**Choosing a crystal with a set maximum atomic spin moment from a group of crystals that contain neodymium**

This search looked for a crystal among 9 crystals that contain neodymium with a maximum atomic spin moment of 3.179 μB, within 0.009 μB. The maximum atomic spin moment was computed one candidate at a time, with WC in FLEUR. Before these calculations, all structures had been relaxed with PBEsol. The following table gives the density of states near the Fermi level of the candidates, which had been calculated earlier.

| candidate | structure | DOS within 0.2 eV of the Fermi level (states/eV per atom) |
|---|---|---|
| NdAuPb | P6_3mc | 5.649 |
| Li3Nd2Ag | R-3m | 4.719 |
| NdAuPb | P6_3/mmc | 4.068 |
| NdTlTe2 | R-3m | 4.043 |
| NdCrO3 | cubic perovskite | 1.500 |
| KNdTe2 | R-3m | 3.986 |
| CsNdTe2 | R-3m | 4.012 |
| RbNdTe2 | R-3m | 3.996 |
| NdPd2Si2 | I4/mmm | 3.334 |

Among crystals that contain neodymium, a higher density of states near the Fermi level had mostly come with a larger maximum atomic spin moment in earlier results, so this trend was followed when picking candidates.

1. First, NdTlTe2 was calculated, giving a maximum atomic spin moment of 3.224 μB.
2. The value was too high. The next candidate therefore had a lower density of states near the Fermi level: KNdTe2, with 3.986 states/eV per atom, which gave 3.207 μB.
3. Since the result was above the target, I moved to a lower density of states near the Fermi level and took NdPd2Si2 (3.334 states/eV per atom). This gave 3.181 μB.

The search finished with NdPd2Si2, whose result of 3.181 μB met the target after three runs.